**The density of crystals of space group I4mm that contain nitrogen: locating a crystal with a wanted value**

Among 13 crystals of space group I4mm that contain nitrogen, the one with a density of 10.89 g/cm³ is to be found, to within 0.20 g/cm³. The candidates are calculated one at a time in UPET with PET-OMAD-S. The table below gives the known mean atomic mass of all candidates.

| candidate | mean atomic mass (u) |
|---|---|
| ZrHf2C2N | 81.0 |
| ZrAlMoN3 | 42.7 |
| Hf2NbCN2 | 81.7 |
| Sc3GaInN5 | 38.9 |
| Hf2Nb2MoN5 | 70.9 |
| Sc4GaIn2N7 | 41.2 |
| ZrTi2N2O | 38.5 |
| ZrTiMoN3 | 46.2 |
| YSc3InN5 | 40.9 |
| YScInN3 | 48.5 |
| YScBN3 | 31.1 |
| Ta2Nb5WC2N6 | 69.9 |
| ZrHf2Nb2N5 | 70.4 |

From earlier results it is known that, for crystals of space group I4mm that contain nitrogen, the density is mostly higher when the mean atomic mass is higher. This rule, which is limited to crystals of space group I4mm that contain nitrogen, is followed here. The calculation is first made for YScInN3, giving 6.32 g/cm³. The value is too low. The next candidate is therefore ZrHf2C2N, whose mean atomic mass of 81.0 u is higher, and 11.12 g/cm³ is found for it. The result lies above the target. For this reason Hf2Nb2MoN5 is taken next, as its mean atomic mass is lower (70.9 u). A value of 10.92 g/cm³ is obtained. With this crystal the target is reached, so no further candidates need to be calculated.